We search 10 crystals that contain indium for one with a band gap of 0.28 eV, within 0.02 eV, computing candidates one by one with PBE+D3 in Quantum ESPRESSO. Geometries were relaxed with PBE+D3(BJ) before the runs reported here. Each candidate's mean atomic mass is known beforehand and given below.

```
candidate           mean atomic mass (u)
LiInBi8Te14 (P2/m)                149.17
InTlSe3 (R3m)                     111.22
InAuCl4 (C2/m)                     75.60
InSe (R3m)                         96.90
GaInSe2 (R3m)                      85.62
InTlS3 (R3m)                       83.08
Ga3InSe4 (P3m1)                    79.98
InTlTe3 (R3m)                     140.40
In6TeSe3S2 (Cm)                    93.13
In2BiF (P4/nmm)                   114.40
```

Among crystals that contain indium, a higher mean atomic mass has mostly gone with a smaller band gap in earlier results, and the search uses this as a guide.

First up is GaInSe2: 0.33 eV.

Too high. Moving to a higher mean atomic mass, we try In6TeSe3S2 (93.13 u) and get 0.46 eV.

The result of In6TeSe3S2 moved away from the target, against the rule of thumb, so mean atomic mass is not all that counts. The search continues. With the result too high, we turn to InTlSe3, which has a higher mean atomic mass (111.22 u). Result: 0.00 eV.

A straight line through the last two results puts the target at a mean atomic mass of about 100.21 u. Of the candidates left, InSe comes nearest with 96.90 u, and it gives 0.28 eV.

Here the search ends, since this is the crystal that was looked for.